**The search for a given mean nearest-neighbour distance among crystals that contain iron**

Which of 10 crystals that contain iron has a mean nearest-neighbour distance of 2.4317 Å, within a tolerance of 0.0050 Å? To answer this, the mean nearest-neighbour distance of individual candidates is calculated in turn with PET-OMat-S in UPET.

The following table lists the known mean atomic mass of each candidate.

```
candidate,structure,mean atomic mass (u)
FeCoPt,I4mm,103
Ga4FeAgSe8,C2,77
Na4Fe4As3P,Pmm2,48
MnFeGe,P6_3/mmc,61
FeCoNi6,Fm-3m,58
FeSnAs,Pmn2_1,83
FeCo3,C2/m,58
Ga2FeS4,P-42m,46
CaMnFeP2,I-4m2,43
ZnFeSn8,C222,107
```

As earlier results for crystals that contain iron show, those with a higher mean atomic mass mostly have a larger mean nearest-neighbour distance as well, and this relationship informs the order in which candidates are examined. The search begins with MnFeGe, for which the calculation gives 2.4249 Å. The result is below the target, which points to a crystal with a higher mean atomic mass. For Ga4FeAgSe8, with a mean atomic mass of 77 u, the value obtained is 2.4335 Å. The deviation from the target lies within the tolerance. This crystal is accordingly the one sought, found after two runs.